**Tuning the volume per atom of Ir2Si2Ge (I4/mmm) by biaxial strain in the (001) plane**

The aim is to find the biaxial strain in the (001) plane that brings the volume per atom of Ir2Si2Ge (I4/mmm) to 16.27 Å³, to within 0.02 Å³. Calculations use r2SCAN in the unnamed code. Any run has to use one of 0, +0.75, +1.5 and +2.25 %.

At +0.75 %, the first result is 16.13 Å³. So far the result is too low. Given that stretching a crystal usually gives it more volume, +2.25 % is the natural next step, and it gives 16.40 Å³. From a straight line through the two latest results, the target should lie near +1.53 %. The closest setting, +1.5 %, gives 16.27 Å³. This lies within the tolerance of the target, so the search ends after three runs.